The biaxial strain in the (111) plane at which the density of BaTaO3 (cubic perovskite) reaches 8.94 g/cm³, within 0.02 g/cm³, is sought. It is determined by calculations with rev-vdW-DF2 in CP2K. Only the settings -2, -1, 0, +1 and +2 % can be used for runs.

A first calculation is made at 0 %, with the result 8.84 g/cm³.

The current value being too low, the next setting is taken on the side indicated by the fact that stretching a crystal usually lowers its density. At -2 %, 9.04 g/cm³ is found.

On a straight line through the last two results the target lies near -1.0 %. This is approximated by -1 %, which gives 8.94 g/cm³.

The tolerance is met, and no further runs are needed. In all, three runs were made.